The task here is to pick out, from 9 crystals that contain oxygen, one with a band gap of 3.1 eV to within 0.1 eV. The band gap is calculated one crystal after another, using RS-DDH in VASP 6.6.1. The crystal structures were relaxed with r2SCAN beforehand. The mean atomic mass is already known for each candidate:

| candidate | structure | mean atomic mass (u) |
|---|---|---|
| Ba2PbO4 | I4/mmm | 78 |
| HfO2 | Pnma | 70 |
| Ba2HfO4 | I4/mmm | 74 |
| SnPbO3 | cubic perovskite | 75 |
| Cu2O | Pn-3m | 48 |
| TiO2 | Fd-3m | 27 |
| Ba2HfTiO6 | P4/mmm | 60 |
| BaTiO3 | Amm2 | 47 |
| TiGeO4 | F-43m | 31 |

Among crystals that contain oxygen, a higher mean atomic mass has mostly gone with a smaller band gap in earlier results, so the search uses that as a guide. TiGeO4 goes first and comes out at 8.2 eV. The result is above the target, so the next candidate should have a higher mean atomic mass. Ba2PbO4 has 78 u and comes out at 2.9 eV. A straight line through the last two results puts the target at a mean atomic mass of about 76 u. Among the remaining candidates, SnPbO3 comes nearest, at 75 u. It gives 3.1 eV. This result fits, so this crystal is the answer and the search ends.